A search over biaxial strain in the (0001) plane for a target density in Ga3B2SbAs4 (R3m)

Aim of this experiment: find the biaxial strain in the (0001) plane that brings the density of Ga3B2SbAs4 (R3m) to 5.39 g/cm³ (tolerance 0.01 g/cm³). Method: PET-OMAD-S, as implemented in UPET 0.3.1. Keep in mind that calculations are possible at -1, 0, +1 and +2 % and at no other settings.

We start at 0 % and obtain 5.47 g/cm³. Known from physics: stretching a crystal usually lowers its density. With the current value too high, the search moves to +2 % and obtains 5.31 g/cm³. Drawing a straight line through the last two results, we expect the target near +1.0 %. The closest setting we can use is +1 %. It gives 5.39 g/cm³. This lies within the tolerance around the target of 5.39 g/cm³, so the search ends after three runs.